Which of 11 crystals of space group P4mm has a net spin moment per atom of 0.13 μB, within 0.03 μB? The net spin moment per atom is calculated with PBEsol in VASP, one candidate at a time. The table lists the density of states near the Fermi level of each candidate from earlier calculations.

| candidate | DOS within 0.2 eV of the Fermi level (states/eV per atom) |
|---|---|
| CoNiPdPt | 1.123 |
| AlCoRuSn | 0.406 |
| InCoCu2 | 0.708 |
| ZnCo3Ni3Pd | 1.202 |
| MnAlCdCu | 0.415 |
| Co3Au3Ru2 | 1.187 |
| BaYCrCuO5 | 0.303 |
| GaCoCu2 | 0.531 |
| TiFeNiPt | 0.812 |
| ScMnCoMo | 0.906 |
| AlCoCu2 | 0.507 |

Earlier work on crystals of space group P4mm links density of states near the Fermi level to net spin moment per atom. A higher density of states near the Fermi level mostly comes with a larger net spin moment per atom. The choice of candidates follows this.

The search begins with AlCoCu2. The result is 0.06 μB.

The value falls short. A higher density of states near the Fermi level should help, so GaCoCu2 (0.531 states/eV per atom) is next. It gives 0.06 μB.

Too low. Next comes InCoCu2, whose density of states near the Fermi level is higher at 0.708 states/eV per atom. Its result is 0.14 μB.

This is within the tolerance. The search is complete.